The goal is to find which of 13 crystals of space group I-4 has a band gap of 2.74 eV, within 0.10 eV. The band gap is calculated with TASK in VASP 6.6.1, one candidate at a time. The crystal structures had been relaxed with r2SCAN before these calculations.

The mean atomic mass does not need to be calculated. The table lists it for every candidate.

| candidate | mean atomic mass (u) |
|---|---|
| Cu2ZnSnS4 | 54.9 |
| HfSnS4 | 70.9 |
| ZnCu2GeS4 | 49.2 |
| MgCdPb2Sb4 | 129.8 |
| AlPSe4 | 62.3 |
| YV2InO8 | 36.1 |
| Cd2SiGeP4 | 56.2 |
| YV2GaO8 | 32.4 |
| NiCu2SnS4 | 54.1 |
| YV2AlO8 | 28.8 |
| MoSnS4 | 57.1 |
| LuYV2O8 | 41.1 |
| TiSnS4 | 49.1 |

We use a trend to guide the search. For crystals of space group I-4, earlier results link a higher mean atomic mass to a smaller band gap in most cases.

For the first run, I chose NiCu2SnS4. Its calculated band gap is 0.00 eV.

The last result is below the target. So I looked for a lower mean atomic mass. YV2AlO8 has a mean atomic mass of 28.8 u and gives 2.81 eV.

This crystal meets the target. No further candidates need to be checked.